For WC3O8 (C2), the pressure was sought at which the calculated lattice parameter c equals 6.48 Å within 0.01 Å. All runs used PBEsol in VASP 6.6.1. Runs are restricted to 0, 4, 8 and 16 GPa.

A value of 6.67 Å is obtained in the first run, at 0 GPa. The value obtained so far is too high. Since pressure usually shortens the lattice parameters, the next run uses 8 GPa, which gives 6.58 Å. A linear estimate from the last two points puts the target near 16.9 GPa, so the next run is at 16 GPa, the closest available setting. It yields 6.48 Å. With this value inside the tolerance, the search is complete.